In this exercise we look among 12 crystals with the rock-salt structure for one with a lattice parameter a of 4.3340 Å, within 0.0600 Å. The lattice parameter a is calculated for one candidate at a time with MACE-MPA-0 in MACE. Below you find the mean atomic mass of each candidate, taken as known before the search starts.

\begin{tabular}{lr}
\hline
candidate & mean atomic mass (u) \\
\hline
AgTe & 117.73 \\
TaGe & 126.79 \\
YbTe & 150.32 \\
SrSe & 83.30 \\
LuN & 94.49 \\
InAs & 94.87 \\
LaBi & 173.94 \\
AsSe & 76.95 \\
NbP & 61.94 \\
ZnO & 40.69 \\
ScSe & 61.96 \\
KH & 20.05 \\
\hline
\end{tabular}

The choice of candidates is guided by earlier results for crystals with the rock-salt structure, in which a higher mean atomic mass mostly comes with a larger lattice parameter a.

1. We begin the search with LuN, obtaining a lattice parameter a of 4.7403 Å.
2. The result lies above the target. Following the rule of thumb, we pick a crystal whose mean atomic mass is lower, namely ScSe (61.96 u), and obtain 5.4591 Å.
3. The result for ScSe moved away from the target, against the rule of thumb, so the mean atomic mass is not all that counts. We continue the search. Since we are above the target, the next candidate should have a lower mean atomic mass. We choose ZnO, whose mean atomic mass is 40.69 u, and get 4.3344 Å.

This matches the target of 4.3340 Å, so the search stops after three runs.